Finding a match for a given formation energy in crystals that contain cadmium

This memo tracks a search over 12 crystals that contain cadmium. Target formation energy: -1.474 eV/atom, within 0.060 eV/atom. Runs use PBEsol in Quantum ESPRESSO, one crystal at a time.

Known mean atomic mass for all candidates:

| candidate | structure | mean atomic mass (u) |
|---|---|---|
| BaCdF4 | R-3m | 54.29 |
| Cd12TeSeS10 | P1 | 78.17 |
| Cd4SiSnO8 | C2/m | 51.74 |
| Cd3Se2S | P-3m1 | 87.87 |
| Cd3Au | Cu3Au type | 133.55 |
| ZrCd3 | Cu3Au type | 107.11 |
| Al4Cd2S7O | R3m | 40.94 |
| HgCdTe2 | R3m | 142.05 |
| Mg2CdBi2 | P-3m1 | 115.80 |
| MgZn2CdO4 | R3m | 41.43 |
| Zn3Cd4HgTe8 | C2 | 116.70 |
| ZnCdGe4O10 | Amm2 | 39.27 |

Guide for the choice: among crystals that contain cadmium, a higher mean atomic mass has mostly come with a higher formation energy in earlier results.

1. ZnCdGe4O10 is calculated first and gives -1.538 eV/atom.
2. Too low. We choose MgZn2CdO4, with a higher mean atomic mass of 41.43 u. It gives -1.617 eV/atom.
3. The run on MgZn2CdO4 did not follow the mean atomic mass trend. The result moved away from the target. The search goes on. Since the value falls short of the target, Cd4SiSnO8 is chosen next for its higher mean atomic mass of 51.74 u. Result: -1.514 eV/atom.

This crystal fits the target -1.474 eV/atom. The search ends here, after three runs.